The aim is to find the strain along [010] under uniaxial stress at which CaHfPd4P4 (C2/m) has a mean nearest-neighbour distance of 2.4123 Å, to within 0.0005 Å. The runs use MACE-MPA-0 in MACE 0.3.16. The settings available for the runs are -2, -1, 0, +1 and +2 %, and no others.

First setting: +1 %. Result: 2.4184 Å.

Because stretching a crystal usually moves its atoms apart and the current value is too high, the next setting to try is 0 %. This yields 2.4158 Å.

Following a straight line through the two latest results, the target should lie near -1.3 %. The run at -1 %, the nearest setting, gives 2.4144 Å.

A linear estimate based on the last two runs gives -2.5 %. Next is -2 %, the closest available setting, with a result of 2.4125 Å.

The value lies within the tolerance of the target, so no further runs are needed.